I want to find the thickness of a film with (110) faces at which LiPb (CsCl type) has a work function of 3.81 eV, to within 0.01 eV. The runs use PBEsol in Quantum ESPRESSO 7.5. Structural relaxation was done beforehand with PBE. For reference, the settings that can be run are 7.6, 12.6, 17.6 and 22.7 Å. Values in between cannot be computed directly.

The first run, at 22.7 Å, gives 3.68 eV. The starting point was the extreme setting, and the value it produced was too low. Because no setting lies further out, the remaining candidates are all on one side. Running 17.6 Å gives 3.70 eV. The direction was right, the step too short. At 12.6 Å the value is 3.81 eV. The target of 3.81 eV is now met within the tolerance, so the search ends after three runs.